Al4C3 (R-3m): setting the static permittivity with the biaxial strain in the (0001) plane

Using PBEsol in VASP, we look for the biaxial strain in the (0001) plane that brings the static permittivity of Al4C3 (R-3m) to 17.57, with a tolerance of 0.06. The available settings are limited to -1, -0.5, 0, +0.5 and +1 %.

At 0 %, the first calculation yields 17.20.

Since the value is too low and one run shows no direction, we add a run at +1 %. It comes out at 17.90.

A straight line through the last two runs reaches the target at about +0.53 %. The nearest setting available is +0.5 %, which gives 17.53.

This is close enough to the target, and no further runs are needed.